## Search over biaxial strain in the (010) plane for a target density of Ga3Sb2P (Imm2)

Wanted is the biaxial strain in the (010) plane at which the density of Ga3Sb2P (Imm2) comes to 5.43 g/cm³, give or take 0.02 g/cm³. The answer comes from calculations with r2SCAN in VASP 6.6.1. Results can be obtained at -3.6, -2.4, -1.2 and 0 % only.

The search starts at 0 %. The result is 5.21 g/cm³. So far the value is too low. It is known that stretching a crystal usually lowers its density. This points to -1.2 % as the next setting. The result is 5.31 g/cm³.

Joined by a straight line, the last two runs reach the target at about -2.6 %. So the next run is at -2.4 %, the nearest setting available. It gives 5.40 g/cm³. The step helped but did not reach the target. A further step to -3.6 % gives 5.49 g/cm³. The settings -3.6 % and -2.4 % are neighbours. The target 5.43 g/cm³ lies between their results. Neither result is within the tolerance. The closest is -2.4 %, with 5.40 g/cm³. A straight line between the two results reaches 5.43 g/cm³ at about -2.8 %.

The table lists each run described above, in order.

| strain (%) | density (g/cm³) |
|---|---|
| 0 | 5.21 |
| -1.2 | 5.31 |
| -2.4 | 5.40 |
| -3.6 | 5.49 |